Matching a wanted formation energy across crystals that contain selenium

Which of 10 crystals that contain selenium has a formation energy of −0.7414 eV/atom within 0.0200 eV/atom? Formation energy is calculated one candidate at a time with PBEsol in Quantum ESPRESSO.

Already known mean atomic mass per candidate:

```
candidate,mean atomic mass (u)
Mg2ZnHgSe4 (Cm),78.81
Hg7Se6S (Imm2),136.43
MgCd3Se3S (R3m),78.81
ZnCd3Se2S2 (Cm),78.08
MgZn3Se4 (P3m1),67.04
CaZnSe2 (P3m1),65.85
ZnBeSe2 (P3m1),58.08
Zn2BeSeS2 (I-4m2),47.14
ZnBe3Se4 (P3m1),51.04
Ge4PbTe2Se3 (R3m),98.98
```

Among crystals that contain selenium, those with a higher mean atomic mass have mostly had a higher formation energy in earlier results, which guides the search.

1. First candidate: Zn2BeSeS2, −0.8166 eV/atom.
2. Below the target, so a higher mean atomic mass is tried next. ZnBe3Se4, at 51.04 u, gives −0.7324 eV/atom.

This crystal is the one looked for, and the search ends here.